The task is to find the biaxial strain in the (001) plane at which MgNi3C (Pm-3m) has a mean nearest-neighbour distance of 2.036 Å, to within 0.002 Å. The calculations use PBEsol in CP2K. The choice of settings is limited to -3, -2, -1 and 0 %.

A first run at 0 % returns 2.051 Å.

The value so far is too high. Since stretching a crystal usually moves its atoms apart, the next run uses −1 %. It gives 2.036 Å. The deviation from the target of 2.036 Å is within the tolerance, so no further runs are needed.